The goal is a volume per atom of 20.8 Å³ for WSe2 (P6_3/mmc), within 0.1 Å³. The setting varied is the biaxial strain in the (0001) plane. Calculations use PBE+D3(BJ) in VASP 6.6.1. Runs are possible only at the following settings: -3, -1.5, 0, +1.5 and +3 %.

The starting setting is 0 %. The calculated value there is 19.9 Å³. The current value is too low. It is known that stretching a crystal usually gives it more volume. The search therefore moves to +1.5 %, which gives 20.4 Å³. The last two results define a straight line. This line meets the target at about +2.7 %. The next run uses the nearest setting, +3 %, and gives 20.8 Å³. The result matches the target of 20.8 Å³ within the tolerance. No further runs are needed.